## Finding the thickness of a hydrogen-capped film with (110) faces that gives SiC (zinc blende) a chosen ionisation energy

This search looks for the thickness of a hydrogen-capped film with (110) faces that gives SiC (zinc blende) an ionisation energy of 5.452 eV. The tolerance is 0.008 eV. Each run uses r2SCAN in VASP. The crystal structures were relaxed beforehand with PBEsol. Settings are fixed in advance. They are 4.6, 7.7, 10.8 and 13.9 Å, and runs are possible at these only.

At 13.9 Å, the first calculation gives 5.288 eV. The first run used the setting at one end of the range. Its value was too low. Only settings on one side remain. The next run uses 7.7 Å. It gives 5.331 eV. Right direction, too small a step. The search continues at 4.6 Å. It gives 5.449 eV. That is close enough to 5.452 eV. No further runs are needed.